For AlGa2P3 (P3m1), we look for the biaxial strain in the (0001) plane at which the maximum zone-centre phonon frequency without LO shift comes to 440 cm⁻¹ within 1 cm⁻¹. All runs use MACE-MPA-0+D3(BJ) and are done in MACE. Runs can be done at -1.2, 0, +1.2 and +2.4 %, but not at any setting in between or beyond.

A first calculation at 0 % yields 448 cm⁻¹. That is too high, and one run does not show which way to go, so a second run is made at -1.2 %. It gives 453 cm⁻¹. Drawing a straight line through the last two points puts the target near +1.9 %, so we run at +2.4 %, the closest setting available, and get 438 cm⁻¹. With the target somewhere between the results at 0 % and +2.4 %, the next choice is +1.2 %. That gives 443 cm⁻¹. Between +1.2 % and +2.4 %, two neighbouring settings, the result crosses the target of 440 cm⁻¹, yet neither result is close enough to count. The best we can offer is +2.4 %, which gives 438 cm⁻¹. Linear interpolation places the target near +1.9 %.